For CdH6C2 (P2_1/c), which pressure brings the lattice parameter c to 7.76 Å, within 0.04 Å? We calculate it with HSE06+D3, using VASP 6.6.1. The settings we can actually compute are 0, 0.5, 1 and 2 GPa, and no others.

The first calculation is at 0 GPa, and it gives 8.08 Å.

The value so far is too high. Since pressure usually shortens the lattice parameters, the next setting to try is 0.5 GPa, and it gives 7.78 Å. That lands within the tolerance around the target 7.76 Å, and we stop.